The workflow varies the biaxial strain in the (0001) plane for KAlSiO4 (P31c). It stops when the calculated band gap is within 0.01 eV of 6.47 eV. All runs use HSE06@PBE in GPAW. PBEsol was used for an earlier relaxation of the crystal structures. Calculations are restricted to the settings -3, -2, -1 and 0 %.

The starting setting is 0 %. The calculated value there is 6.32 eV.
With -2 %, the second run gives 6.47 eV. It is chosen because the first run, made at the end of the range, gave a value that is too low. Only one side of the range was left to search.
The target of 6.47 eV is reached within the tolerance. The search stops after two runs.